The question was at which strain along [1-100] under uniaxial stress the Fermi velocity of AuPd (R-3m) reached 5.25 ×10⁵ m/s, within 0.01 ×10⁵ m/s. It was answered with r2SCAN calculations in VASP. Before these calculations, all structures had been relaxed with PBE. Runs were available for -1.2, 0, +1.2 and +2.4 %, and only for these.

Starting at −1.2 %, the calculation returned 5.33 ×10⁵ m/s. With the first run at the end of the range and its value too high, only one direction was left to search. The run at +1.2 % followed and returned 5.25 ×10⁵ m/s. The search ended here, since the result was within the tolerance.